The question here is at which share of Cd replaced by Ca the density of ZnCd3O4 (P-43m) comes within 0.20 g/cm³ of 5.11 g/cm³. I answered it with PBE calculations in GPAW. Calculations are possible at 0, 33.3, 66.7 and 100 % only, and at no other setting.

My first run was at 100 %, and the result is 3.15 g/cm³. At the extreme setting used first, the result was too low. I therefore turned to the remaining side and ran 66.7 %, which gives 4.18 g/cm³. A straight line through the two latest runs points to about 37 %. The nearest available setting is 33.3 %, where I obtained 5.18 g/cm³. The result meets the target of 5.11 g/cm³ within the tolerance, so the search ends after three runs.